# Determination of the biaxial strain in the (001) plane at which ScAlN2 (C2/m) attains a specified minimum direct gap

Which biaxial strain in the (001) plane gives ScAlN2 (C2/m) a minimum direct gap of 2.694 eV, to a tolerance of 0.010 eV? Runs with HSE06 in VASP 6.6.1 settle the question. The geometries were taken from an earlier relaxation with PBEsol. Runs can be performed only at 0, +1, +2 and +3 %.

Starting at 0 %, one obtains 2.874 eV. At the extreme setting used first, the value was too high. This leaves only the settings on one side to be tried. The run at +1 % gives 2.798 eV.

A straight line through the last two runs reaches the target at about +2.4 %. The nearest available setting, +2 %, gives 2.728 eV. The last step went the right way but not far enough, so the next run is at +3 %, further on. It gives 2.666 eV. The target of 2.694 eV lies between the results for +2 % and +3 %, which are neighbouring settings, but neither falls within the tolerance. The closer of the two is +3 %, at 2.666 eV. A linear interpolation between them reaches the target at about +2.5 %.